Locating a crystal of required net spin moment per atom among crystals that contain ruthenium

Which of 11 crystals that contain ruthenium has a net spin moment per atom of 1.501 μB, within 0.050 μB? The net spin moment per atom is calculated with LDA in GPAW, one candidate at a time. Before these calculations, the structures had been relaxed with a different method, PBE.

The table below gives the density of states near the Fermi level of every candidate, taken from earlier calculations.

| candidate | DOS within 0.2 eV of the Fermi level (states/eV per atom) |
|---|---|
| Co3Rh2Ru (P3m1) | 1.2 |
| Co2CuRu (P-6m2) | 1.0 |
| TaRuC2 (P4/mmm) | 0.8 |
| Ru2Ge3 (I4/mmm) | 0.9 |
| Ti3CoRuMo (P4mm) | 0.8 |
| Co5Ru (P2/m) | 1.6 |
| Sr2HfRuO6 (C2/m) | 0.3 |
| HfRuPb2O6 (C2/m) | 0.4 |
| FeRu (Cmmm) | 1.4 |
| BaRuO3 (cubic perovskite) | 0.7 |
| NbRuO4 (Cmmm) | 0.7 |

Among crystals that contain ruthenium, earlier results show a common trend: the higher the density of states near the Fermi level, the larger the net spin moment per atom, in most cases. This trend directs the search. First, Ti3CoRuMo is calculated, with a net spin moment per atom of 0.000 μB. A candidate with a higher density of states near the Fermi level should bring the value up. The next one is FeRu, whose density of states near the Fermi level is 1.4 states/eV per atom, and it gives 1.522 μB. This crystal is the one sought, and the search ends.